The question was what biaxial strain in the (0001) plane brings the mean nearest-neighbour distance of Zr2HfS6 (P-3m1) to 2.527 Å, give or take 0.003 Å. I searched for the answer with LDA in SIESTA. I can't choose the setting freely. The runs can be done at -4.5, -3, -1.5 and 0 % and at no other values.

At 0 %, the first result was 2.519 Å. The value from my first run was too low, and that run had used the last setting available in that direction. That left one side only, so I tried -3 % and got 2.539 Å. The last two runs, joined by a straight line, point to about -1.2 %. I went with -1.5 %, the closest I could do, which gave 2.526 Å. This is close enough to 2.527 Å, and the search ended with that run.